**Biaxial strain in the (100) plane required for a target strain normal to the plane in GeSnSe4 (P2/m)**

The question is which biaxial strain in the (100) plane brings the strain normal to the plane of GeSnSe4 (P2/m) to 2.611 %, within 0.600 %. Calculations with LDA in CP2K answer it. Runs are available only at -3, -1.5, +1.5 and +3 %.

The search begins at +1.5 %, with a result of −3.329 %. The value is too low. Since a crystal that is stretched in a plane usually gets thinner across it, the next setting is −1.5 %, which gives 2.912 %.

This is within tolerance. The search ends. By interpolation, the value 2.611 % is reached at about −1.36 %.